Among 11 crystals with the fluorite structure, we seek one with an elastic constant C11 of 194.09 GPa, allowing a deviation of 10.00 GPa. Each candidate is calculated separately with PET-MAD-S 1.6, using UPET 0.3.1. Earlier calculations supply the mean nearest-neighbour distance of the candidates, and the table below gathers these values.

| candidate | mean nearest-neighbour distance (Å) |
|---|---|
| SnF2 | 2.515 |
| MoH2 | 1.902 |
| SbO2 | 2.285 |
| SrCl2 | 3.026 |
| LuH2 | 2.156 |
| CaH2 | 2.332 |
| PbF2 | 2.567 |
| AuGe2 | 2.712 |
| BaF2 | 2.680 |
| CaCl2 | 2.901 |
| BaCl2 | 3.178 |

Since earlier results for crystals with the fluorite structure show that those with a larger mean nearest-neighbour distance mostly have a lower elastic constant C11, the mean nearest-neighbour distance served as a guide in choosing the next candidate.

The search begins with SrCl2, and the calculation gives 74.93 GPa. The value falls short, so BaF2 is calculated next, as its mean nearest-neighbour distance of 2.680 Å is smaller. This gives 95.35 GPa. The result is too low. A crystal with a smaller mean nearest-neighbour distance is chosen next, namely CaH2, with 2.332 Å, and the calculation gives 85.08 GPa. The result for CaH2 moved away from the target, against the rule of thumb, which shows that the mean nearest-neighbour distance is not all that matters. The search continues from here. To bring the value up, the search turns to MoH2, which has a smaller mean nearest-neighbour distance of 1.902 Å. Its result is 356.50 GPa. According to a linear estimate based on the last two results, a mean nearest-neighbour distance of about 2.159 Å should meet the target. Of the remaining candidates, LuH2 lies closest at 2.156 Å, and the calculation returns 194.76 GPa. With this the search ended, since this crystal meets the target of 194.09 GPa, after five runs in total.